## Finding the biaxial strain in the (001) plane that gives NbCrN (P4/nmm) its desired maximum zone-centre phonon frequency without LO shift

Calculations with PBE, performed in the unnamed code, are used to locate the biaxial strain in the (001) plane at which NbCrN (P4/nmm) has a maximum zone-centre phonon frequency without LO shift of 595.40 cm⁻¹, within 2.00 cm⁻¹. Calculations are available only at the following settings: -1.5, -1, -0.5 and 0 %.

At 0 %, the starting point, the calculation returns 558.95 cm⁻¹. Since the first run already used an extreme setting and its result came out too low, there was no choice about the direction of the next step. That step was -1 %, with a result of 578.83 cm⁻¹. The two latest results, joined by a straight line, suggest about -1.83 %. At -1.5 %, the closest available value, the calculation gives 595.06 cm⁻¹. That is close enough to the target of 595.40 cm⁻¹, so the search stops after three runs.